On the biaxial strain in the (001) plane required for a given density of Ni7PdSi8 (Cm)

At what biaxial strain in the (001) plane does the density of Ni7PdSi8 (Cm) reach 6.498 g/cm³, to within 0.009 g/cm³? This question is addressed here by calculations with PBEsol in VASP. The set of settings at which calculations were possible is limited to -3, -2, -1 and 0 %.

The starting point is 0 %, for which the calculation returns 6.321 g/cm³.

Given that the present result is too low, and given that stretching a crystal usually lowers its density, the appropriate next setting is -2 %. It gives 6.440 g/cm³.

On a linear estimate from the last two points, the target should be reached at roughly -3.0 %. At -3 %, the nearest setting available, the calculation gives 6.492 g/cm³.

This lies within the tolerance around the target of 6.498 g/cm³, and the search ends after three runs.